The task is to find the share of Ti replaced by V at which the volume per atom of TiN (rock salt) reaches 8.83 Å³, within 0.08 Å³. This is answered by calculations with LDA in Quantum ESPRESSO. Calculations can be carried out only at the following settings: 0, 50, 75 and 100 %.

The search begins at 50 %, where the result is 8.68 Å³. As the value falls short of the target and one point gives no direction, a second calculation is carried out at 75 %. It yields 8.47 Å³. Since the last step went the wrong way, 0 %, on the opposite side, is tried next. The result is 9.09 Å³. No available setting meets the target of 8.83 Å³. The neighbouring settings 0 % and 50 % bracket it, yet both results fall outside the tolerance. The nearest is 50 %, at 8.68 Å³, and linear interpolation between the two places the target at about 32 %.